We screen 12 films with (110) faces for an electron affinity of 4.4 eV, within 0.1 eV, calculating one candidate after another with PBE+D3(BJ) in VASP. The crystal structures were relaxed beforehand with PBEsol.

Earlier calculations give the band gap of each candidate, listed below.

```
candidate        crystal structure                    film  band gap (eV)
LaH3(110)                    Fm-3m                  11.7 Å          0.678
Cu5I2Cl3(110)                    –   9 Å, I at the surface          0.865
CsRbCl2(110)                P4/mmm                   6.7 Å          4.575
CdGeAs2(110)                 I-42d                   8.4 Å          0.567
In2SbAs(110)                     –  9 Å, Sb at the surface          0.654
C(110)                     diamond         3.8 Å, H-capped          2.732
CuCl(110)                        –  9 Å, Cl at the surface          1.187
CdSe(110)              zinc blende                  10.8 Å          1.289
NaLiAl2Se4(110)             C222_1                  13.2 Å          2.445
BP(110)                zinc blende                   9.6 Å          0.479
GeO2(110)                   C222_1                   4.4 Å          3.464
KF(110)                  rock salt                   5.6 Å          4.370
```

For films with (110) faces, earlier results show that a larger band gap mostly goes with a smaller electron affinity, and the choice of candidates follows this.

We start with NaLiAl2Se4(110), which gives 3.0 eV.

Too low, so we move to a smaller band gap: CuCl(110), with 1.187 eV, gives 4.0 eV.

A straight line through the last two results puts the target at a band gap of about 0.684 eV. Of those left, LaH3(110) comes nearest (0.678 eV) and gives 1.8 eV.

The result for LaH3(110) moved away from the target, against the rule of thumb, so the band gap does not decide alone. The search continues. Since the value falls short of the target, BP(110) follows, with a smaller band gap (0.479 eV) and a result of 5.1 eV.

The result is too high. Next is In2SbAs(110), whose band gap is larger (0.654 eV), giving 3.8 eV.

The value is below the target. A candidate with a smaller band gap, CdGeAs2(110) at 0.567 eV, gives 4.4 eV.

The result is within tolerance, and the search ends with this crystal after six runs.